For Al2Ga3InN6 (R3), we look for the biaxial strain in the (11-20) plane at which the density comes to 5.71 g/cm³, allowing a deviation of 0.01 g/cm³. Each run uses PBEsol in VASP 6.6.1. Calculations are available only at the following settings: -3, -2, -1 and 0 %.

Starting at 0 %, the calculation yields 5.49 g/cm³. The value so far is too low. Because stretching a crystal usually lowers its density, the next setting should lie on the side this indicates, so we try -2 %. It gives 5.63 g/cm³. Drawing a straight line through the last two points gives an estimate of about -3.1 %. We run the nearest setting, -3 %, and get 5.71 g/cm³. That value lies close enough to the target of 5.71 g/cm³, and the search stops after three runs.